In this exercise we ask at which strain along [1-100] under uniaxial stress the transverse strain of Al4TeSeS2 (P3m1) reaches -0.18 %, within 0.03 %. We answer the question with PBE+D3(BJ) calculations in GPAW 26.7.0. The set of possible settings is fixed: runs can be made at -1.5, -0.75, +0.75 and +1.5 %, but not at any other value.

We begin with a run at -1.5 %, which gives 0.34 %.

Our current result is too high, and we know that a crystal that is stretched in one direction usually shrinks across it. This tells us which side of the range to search, and the next run, with -0.75 %, gives 0.17 %.

If we draw a straight line through the two most recent results, it meets the target near +0.79 %. We therefore run at +0.75 %, the closest setting we can use, and get -0.17 %.

This meets the target of -0.18 % within the tolerance, and the search is complete.